Mo2SeS3 (P2_1/m): determination of the biaxial strain in the (001) plane that yields a specified band gap

The aim is to find the biaxial strain in the (001) plane at which the band gap of Mo2SeS3 (P2_1/m) reaches 0.539 eV, within 0.030 eV. This is determined by calculations with LDA in GPAW. Prior to these calculations, the structures had been relaxed using r2SCAN+D3(BJ). No settings other than -2.4, -1.2, 0, +1.2 and +2.4 % are accessible in the calculations.

An initial calculation at 0 % resulted in 0.731 eV. As the result lies above the target and the trend is not yet known, a second point was calculated at -2.4 %, with the result 0.833 eV.

The last step went the wrong way, so the next run was placed on the other side, at +1.2 %. It gave 0.638 eV. Joining the last two results by a straight line puts the target at roughly +3.0 %. At +2.4 %, the nearest available setting, the result was 0.465 eV. No setting meets the target. The target of 0.539 eV lies between the results for the neighbouring settings +1.2 % and +2.4 %, but neither is within the tolerance. The closest result, 0.465 eV, was obtained with +2.4 %. Linear interpolation between the two results reaches the target at about +1.9 %.

The runs are summarised below in chronological order.

```
strain (%)  band gap (eV)
0                   0.731
-2.4                0.833
1.2                 0.638
2.4                 0.465
```